# The mean nearest-neighbour distance of GaSe (single layer) as a function of biaxial strain in its plane

For GaSe (single layer), the mean nearest-neighbour distance depends on the biaxial strain in its plane. We look for the setting that gives 2.463 Å, within 0.001 Å, using LDA in SIESTA. The choice is restricted. Runs are possible at 0, +1, +2 and +4 %, and not at values in between.

The first run, at +1 %, gives 2.445 Å. Here the result is too low. Since stretching a crystal usually moves its atoms apart, we can tell where to look rather than guess. The next run uses +4 %, and it yields 2.463 Å. This is within the tolerance of the target, so the search ends after two runs.